At which biaxial strain in the (11-20) plane does the volume per atom of NbMoSiC (R3m) reach 12.98 Å³, within 0.02 Å³? We answer this with PBEsol calculations in VASP 6.6.1. The setting can take the values -3.6, -2.4, -1.2 and 0 %, and runs at intermediate settings are not possible.

We start at 0 % and obtain 13.35 Å³.

So far the result is too high. It is known that stretching a crystal usually gives it more volume. This points to −2.4 % as the next setting, which yields 13.11 Å³.

The straight line through the last two results meets the target at roughly −3.7 %. Running at the nearest setting, −3.6 %, gives 12.99 Å³.

That meets the target of 12.98 Å³ within the tolerance. The search ends after three runs.